At which strain along [001] under uniaxial stress does the minimum direct gap of Ba3ZrTi2O9 (Pmm2) come to 2.995 eV, within 0.008 eV? Calculations with r2SCAN in VASP answer this. You may choose from -2, -1, 0, +1 and +2 %, and no other settings are possible.

We start at 0 % and obtain 2.978 eV.

The value is too low. One run alone does not tell the direction, so we try +1 % next and get 3.019 eV.

In the end, neither 0 % nor +1 % gives a result within the tolerance, although 2.995 eV lies between their results and the two settings are neighbours. The closer one is 0 %, at 2.978 eV. A straight line through both results hits the target near +0.4 %.